For Li3VO4 (Pmn2_1), we look for the biaxial strain in the (001) plane at which the minimum direct gap comes to 3.97 eV within 0.01 eV. All runs use LDA and are done in GPAW 26.7.0. Before these calculations, all structures had been relaxed with PBEsol. Runs can be done at -0.75, 0, +0.75 and +1.5 %, but not at any setting in between or beyond.

The first run, at 0 %, gives 4.01 eV. Since the result is too high and the direction is not yet known, we make a second run at -0.75 %. The result is 4.05 eV. A linear estimate from the last two runs points to about +0.75 %. We use +0.75 %, the nearest setting we can run, and obtain 3.97 eV. That falls close enough to 3.97 eV, and the search is done.